Among 10 crystals that contain tin, we look for one with a mean nearest-neighbour distance of 2.744 Å, to within 0.030 Å. Candidates are calculated one after another with rev-vdW-DF2 in VASP.

Each candidate comes with its mean atomic mass, which is already known:

```
candidate,mean atomic mass (u)
SnTeSe (P3m1),108
TaSnTe2S2 (P-6m2),103
CdSn3Se4 (C2/m),98
GeSnN2 (P-6m2),55
CdGe2SnTe5 (P3m1),113
GeSn3S4 (Cm),70
WSn3Te7S (Pm),122
W3SnTe2Se6 (P-6m2),117
GeSnO2 (Imma),56
SnTe (rock salt),123
```

Earlier results hold a useful trend for crystals that contain tin. Their mean nearest-neighbour distances mostly rise with their mean atomic masses, so a higher mean atomic mass points to a larger mean nearest-neighbour distance, and this guides the choice.

The first candidate is SnTe, with a mean nearest-neighbour distance of 3.185 Å. Too high, so we move to a lower mean atomic mass. For CdSn3Se4, with 98 u, the result is 2.747 Å. That meets the tolerance. The search ends here after two runs.